We have 11 crystals of space group I4/mcm. We want one whose minimum direct gap is 1.29 eV, give or take 0.10 eV. Candidates are calculated one by one with r2SCAN in VASP. The mean atomic mass of each candidate is known in advance. Here it is.

| candidate | mean atomic mass (u) |
|---|---|
| TlS | 118.2 |
| K4PbTe3 | 93.3 |
| Na3SeO4F | 25.7 |
| KClF4 | 25.1 |
| TlPbBr3 | 130.3 |
| KBrF4 | 32.5 |
| KIF4 | 40.3 |
| CaTiO3 | 27.2 |
| KSn2I5 | 113.9 |
| HfCdO3 | 67.8 |
| ScAlO3 | 24.0 |

Among crystals of space group I4/mcm, a higher mean atomic mass mostly goes with a smaller minimum direct gap. We use this to choose the next candidate.

We begin with CaTiO3. It gives 2.75 eV. This is above the target. Next comes K4PbTe3, whose mean atomic mass is higher: 93.3 u. It gives 1.38 eV. That is the crystal we wanted. It took two runs.